This section searches for the pressure that brings the density of MgAg (CsCl type) to 6.8 g/cm³, to within 0.1 g/cm³, using r2SCAN calculations in VASP 6.6.1. Calculations can be run only at the settings 0, 2.5, 5 and 10 GPa, so the answer has to be taken from among these values.

A first run is made at 0 GPa. It gives 6.1 g/cm³. Here the value is too low, and pressure raises the density. This points to 5 GPa as the next setting, which yields 6.5 g/cm³.

Drawing a straight line through the two latest points puts the target at roughly 8.7 GPa. At 10 GPa, the nearest available setting, the result is 6.8 g/cm³. The target, 6.8 g/cm³, is reached within the tolerance, so the search ends.